Reaching a chosen change in volume per atom in NbRu3 (Cu3Au type) by adjusting the pressure

We determine the pressure at which the change in volume per atom of NbRu3 (Cu3Au type) reaches -2.32 % within 0.10 %, using r2SCAN+rVV10 calculations in VASP 6.6.1. We considered exclusively the values 2.5, 5, 7.5 and 10 GPa.

We start at 5 GPa and obtain -1.62 %.

This is too high, and one run does not indicate the direction, so a second run at 10 GPa follows. It gives -3.11 %.

A straight line through the last two runs reaches the target near 7.3 GPa. The nearest available setting, 7.5 GPa, gives -2.38 %.

This value is within the tolerance, and the search stops here after three runs.